### Finding the pressure that gives LiCuCl2 (R-3m) a target change in volume per atom

Target: a change in volume per atom of -8.755 % for LiCuCl2 (R-3m), within 0.500 %. The setting varied is pressure, and each run is carried out with r2SCAN+D3(BJ) in the unnamed plane-wave code. The workflow supports runs at the following settings only: 3, 6, 9 and 12 GPa.

The search begins with a run at 3 GPa. The result is -5.111 %. The first run used a setting at the end of the available range, and its result was too high. Only settings on one side therefore remain, and the next to try is 6 GPa, which gives -9.066 %. The result is close enough to -8.755 %, and the search stops here after two runs.